We search 11 bromine-doped crystals that contain chlorine for a gap between filled and empty levels of 1.6 eV, allowing a tolerance of 0.2 eV. Each candidate is treated individually with VASP at the PBEsol level. The following table gives the change in volume per atom of the candidates, taken from previous calculations.

| candidate | crystal structure | defect | change in volume (%) |
|---|---|---|---|
| Cs2AgSbCl6 | Fm-3m | Br-doped, cell of 30 atoms | 0.795 |
| Mg4AsCl5 | P-62m | Br-doped, cell of 30 atoms | 1.449 |
| CrH12IN4Cl2 | C2/m | Br-doped, cell of 40 atoms | 0.868 |
| CsLaAsCl | R3m | Br-doped, cell of 28 atoms | 0.837 |
| NaClO3 | P2_1/m | Br-doped, cell of 30 atoms | 1.517 |
| Cs4ZnCl6 | Im-3m | Br-doped, cell of 33 atoms | 0.812 |
| Cs2AgAuCl6 | I4/mmm | Br-doped, cell of 30 atoms | 0.987 |
| SrClF | P4/nmm | Br-doped, cell of 24 atoms | 1.320 |
| CaCl2 | Pnnm | Br-doped, cell of 24 atoms | 1.130 |
| YBi2ClO4 | P4/mmm | Br-doped, cell of 32 atoms | 1.011 |
| Pt2NCl | P-4m2 | Br-doped, cell of 32 atoms | 0.938 |

For bromine-doped crystals that contain chlorine, prior data suggest that the change in volume per atom and the gap between filled and empty levels rise together: a larger change in volume per atom mostly coincides with a larger gap between filled and empty levels. This relation is used to guide the search. Calculation of the gap between filled and empty levels of Br-doped NaClO3, the first candidate, gives 4.4 eV. The value lies above the target. The next candidate, Br-doped CaCl2, has a smaller change in volume per atom of 1.130 % and gives 5.1 eV. The result for Br-doped CaCl2 moved away from the target, contrary to the rule of thumb, indicating that the change in volume per atom is not the only factor. The search continues. With the result too high, Br-doped Cs2AgSbCl6 is selected for its smaller change in volume per atom (0.795 %). Its calculated value is 1.1 eV. From a straight line through the last two results, a change in volume per atom of about 0.837 % is expected to meet the target. The remaining candidate nearest to this is Br-doped CsLaAsCl, at 0.837 %, giving 1.5 eV. With this result, the desired crystal has been found after four runs in total.